Sought is the crystal among 13 bismuth-doped crystals with a change in volume per atom of 1.80 %, within 0.10 %. The change in volume per atom is calculated one candidate at a time with HSE06 in the unnamed code. From previous calculations, the distance to the site's neighbours is available for each candidate. These values are given below.

```
candidate   crystal structure                      defect  mean distance to neighbours (Å)
HgZnTe2                 I-42d  Bi-doped, cell of 32 atoms                           2.7777
BeAg2SnSe4                I-4  Bi-doped, cell of 32 atoms                           2.5084
SrTiO3                 I4/mcm  Bi-doped, cell of 40 atoms                           2.1315
Mg2SiO4                 P-3m1  Bi-doped, cell of 42 atoms                           2.0826
Al2O3                    R-3c  Bi-doped, cell of 70 atoms                           2.2545
AgInTe2                 I-42d  Bi-doped, cell of 32 atoms                           2.9143
Cu2GeS3                  Imm2  Bi-doped, cell of 30 atoms                           2.6503
Al2CuAgTe4                I-4  Bi-doped, cell of 32 atoms                           2.7397
CdO                 rock salt  Bi-doped, cell of 32 atoms                           2.3775
Ta2O5                    C2/c  Bi-doped, cell of 28 atoms                           2.0724
Ta2VO6               P4_2/mnm  Bi-doped, cell of 36 atoms                           2.2687
BaYAgTe3                 Cmcm  Bi-doped, cell of 36 atoms                           3.0779
Cu2ZnSnS4                 I-4  Bi-doped, cell of 40 atoms                           2.5996
```

Earlier results for bismuth-doped crystals show that those with a larger distance to the site's neighbours mostly have a smaller change in volume per atom. This is used to guide the choice of candidates.

The first candidate is Bi-doped Al2CuAgTe4, with a change in volume per atom of 0.48 %. The result is too low. Bi-doped CdO, whose distance to the site's neighbours is smaller at 2.3775 Å, follows and gives 2.69 %. The linear estimate based on the last two results is a distance to the site's neighbours of 2.5234 Å. Bi-doped BeAg2SnSe4, with 2.5084 Å, is the closest candidate left, and 1.82 % is obtained. The search among the crystals ends here, since this one fulfils the condition.